We have 11 crystals that contain platinum and want one whose degree of spin polarisation near the Fermi level is 56 %, give or take 1 %. We calculate the degree of spin polarisation near the Fermi level for one candidate after another with rSCAN in VASP 6.6.1. The structures we start from come out of an earlier relaxation with PBEsol, not with the method used here.

The mean atomic mass is known for each crystal, and we list it below:

```json
[
  {"candidate": "FeCuPt2", "structure": "P4/mmm", "mean atomic mass (u)": 127},
  {"candidate": "FePd2Pt", "structure": "Heusler", "mean atomic mass (u)": 116},
  {"candidate": "Fe3Pt", "structure": "P4/mmm", "mean atomic mass (u)": 91},
  {"candidate": "GdPt5", "structure": "P6/mmm", "mean atomic mass (u)": 189},
  {"candidate": "Co5Ni2Pt3", "structure": "P4/mmm", "mean atomic mass (u)": 100},
  {"candidate": "CoCuPt2", "structure": "R3m", "mean atomic mass (u)": 128},
  {"candidate": "FeNi6Pt", "structure": "P4/mmm", "mean atomic mass (u)": 75},
  {"candidate": "Mn2FePt", "structure": "F-43m", "mean atomic mass (u)": 90},
  {"candidate": "MnFeNiPt", "structure": "P4mm", "mean atomic mass (u)": 91},
  {"candidate": "Mn2PdPt", "structure": "F-43m", "mean atomic mass (u)": 103},
  {"candidate": "CoPt", "structure": "Pmma", "mean atomic mass (u)": 127}
]
```

For crystals that contain platinum, earlier results tell us something useful: when the mean atomic mass is higher, the degree of spin polarisation near the Fermi level is mostly lower. So we let the mean atomic mass steer the search.

The first candidate is CoCuPt2, which gives 43 %.

Since we're below the target, we try Mn2PdPt, with its lower mean atomic mass of 103 u. It gives 57 %.

That is the one we want, so we stop the search after two runs.